The aim is to find the biaxial strain in the (111) plane giving Si (Pm-3m) a volume per atom of 15.74 Å³, accurate to 0.02 Å³. Each run is a PET-OMAD-S calculation in UPET. Only the settings -2, -1, 0, +1 and +2 % are available for runs.

At -2 %, the first value obtained is 15.64 Å³. So far the result is too low, and we know that stretching a crystal usually gives it more volume. That points to -1 % as the next setting. It gives 15.73 Å³. That is within the tolerance, and the search is complete.